This search asks which share of Sb replaced by As gives BSb (zinc blende) a longitudinal speed of sound of 7.290 km/s, to within 0.080 km/s. Each step is a PET-OMAD-S calculation in UPET. Only the settings 0, 25, 50, 75 and 100 % are available for calculation.

At 50 %, the calculation returns 6.236 km/s. We are below the target but cannot yet tell which way to move, so the next run uses 25 % and returns 5.851 km/s. The result moved away from the target, so we go the other way, to 75 %, which returns 6.707 km/s. That step helped but fell short, and the next run goes further, to 100 %, yielding 7.276 km/s. This one is within the tolerance, and the search finishes.